Selecting one of the crystals that contain zirconium by density of states near the Fermi level

The aim was to find, among 11 crystals that contain zirconium, one whose density of states near the Fermi level is 0.62 states/eV per atom to within 0.03 states/eV per atom. I used optB88-vdW in Quantum ESPRESSO and calculated one candidate at a time. Before the calculations, the crystal structures had been relaxed with PBEsol.

For all candidates, the mean atomic mass was known beforehand. It is listed here.

| candidate | structure | mean atomic mass (u) |
|---|---|---|
| ZrAg | P4/mmm | 100 |
| Zr2Mo3N5 | P-6m2 | 54 |
| Zr2HfRuN2 | Amm2 | 82 |
| Zr2TiN3 | Immm | 45 |
| ZrAg | CsCl type | 100 |
| Zr2HfN3 | Immm | 67 |
| Zr2Hf2N3 | R3m | 83 |
| Zr5Al2C3 | R-3m | 55 |
| Zr2HfTiN2 | Amm2 | 73 |
| ZrN | NiAs type | 53 |
| ZrAg | R-3m | 100 |

Among crystals that contain zirconium, earlier results show that those with a higher mean atomic mass mostly have a higher density of states near the Fermi level. I used this to guide the choice.

I started with ZrN, which gives 0.26 states/eV per atom.

The result lies below the target, so the next candidate was Zr2HfN3, with a higher mean atomic mass of 67 u. Its result is 0.32 states/eV per atom.

Too low, so I looked for a higher mean atomic mass and took Zr2Hf2N3 (83 u). The result is 0.63 states/eV per atom.

This crystal is the one I was looking for.